Share of Sr replaced by Ba as a control on the lattice parameter a of SrHg (CsCl type)

We ask at which share of Sr replaced by Ba the lattice parameter a of SrHg (CsCl type) reaches 5.803 Å, within 0.010 Å, and answer this with PBEsol calculations in ABINIT 10.8.3. It should be kept in mind that the calculations were restricted to 0, 33.3, 66.7 and 100 %.

A first calculation at 0 % gives a value of 5.538 Å. Starting from an end setting, the search obtained a value below the target, so only settings on the opposite side remain under consideration. Of these, 66.7 % is taken next and gives 5.719 Å. Fitting a straight line to the last two results gives an estimate of about 98 %. The nearest available choice is 100 %, where the calculation returns 5.800 Å. The value falls within the tolerance, and the search stops here, having used three runs.